Here we search for the share of Nb replaced by Zn that brings the density of states near the Fermi level of NbN (WC type) to 0.43 states/eV per atom within 0.01 states/eV per atom, using r2SCAN in VASP. Our choice is restricted to 0, 5.56, 12.5 and 25 %, because these are the only settings at which a run can be done.

We begin with 0 %, which gives 0.13 states/eV per atom.

With the first run at one end of the range giving too low a value, the search can only continue toward the other end. The next step is 5.56 %, which yields 0.22 states/eV per atom.

Fitting a straight line through the last two results gives about 18.5 %. The next run is at 12.5 %, as close as we can get, and it gives 0.40 states/eV per atom.

The last step went the right way but not far enough, so we go further, to 25 %. This gives 0.43 states/eV per atom.

This matches the target of 0.43 states/eV per atom within the tolerance, so the search stops after four runs.